# Finding the isotropic strain that gives ZnS (wurtzite) a target band gap

Goal: a band gap of 1.99 eV for ZnS (wurtzite), within 0.02 eV, by varying the isotropic strain. All runs use PBE in the unnamed plane-wave code. Each run must use one of the following settings: 0, +0.6, +1.2, +1.8, +2.4 and +3 %.

At +1.2 %, the first calculation gives 1.92 eV. This is too low, and one run does not show which way to go, so a second run is made at +3 %. It gives 1.70 eV. A straight line through the last two runs reaches the target at about +0.63 %. The nearest available setting, +0.6 %, gives 2.00 eV. The tolerance is met, which completes the search after three runs.